## Finding the right elastic constant C44 among crystals of space group P3m1 that contain phosphorus

We look for an elastic constant C44 of 31 GPa, within 1 GPa, among 11 crystals of space group P3m1 that contain phosphorus. The elastic constant C44 is calculated with PET-OMAD-S in UPET, one candidate at a time.

We already know the volume per atom of each candidate from earlier calculations:

```
candidate,volume per atom (Å³)
B3AsPN,10.4
In8Sb4AsP3,30.2
In3AsPN,22.8
In2BSb2P,25.5
Al3AsPN,17.5
Al2GaP3,20.3
Ga3AsPN,17.8
Ga2InP3,21.9
Al3Sb2P,26.0
AlGaIn2P4,22.8
Al2GaAs2P,22.0
```

Earlier results give us a rule of thumb for crystals of space group P3m1 that contain phosphorus. When the volume per atom is larger, the elastic constant C44 is mostly lower. This guides which candidate we try.

1. First up is In8Sb4AsP3, with an elastic constant C44 of 18 GPa.
2. This is too low, so we go to a crystal with a smaller volume per atom. That is Al3Sb2P, with 26.0 Å³. Its result is 26 GPa.
3. Too low. The next candidate should have a smaller volume per atom. We choose In2BSb2P, whose volume per atom is 25.5 Å³, and get 23 GPa.
4. For In2BSb2P, the value went the wrong way. The rule of thumb did not hold here. The volume per atom is only part of the story, so we continue. We are below the target. So we look for a smaller volume per atom. In3AsPN, at 22.8 Å³, gives 24 GPa.
5. That is too low. So next we pick a crystal with a smaller volume per atom: Ga2InP3, at 21.9 Å³. It gives 32 GPa.

It meets the target within the tolerance. We have found our crystal.